This section looks for the pressure at which the lattice parameter b of ZrTi4N5 (Immm) is 4.1733 Å, within 0.0020 Å. All runs use GFN1-xTB in tblite. The accessible settings are limited to 0, 1.5, 3 and 6 GPa, and no intermediate values can be run.

The first run, at 0 GPa, gives 4.2054 Å.
So far the result is too high, and pressure usually shortens the lattice parameters. This points to 3 GPa as the next setting, which yields 4.1883 Å.
A straight line through the last two runs reaches the target at about 5.6 GPa. The nearest available setting is 6 GPa, which gives 4.1722 Å.
The search is complete, since this value is within the tolerance.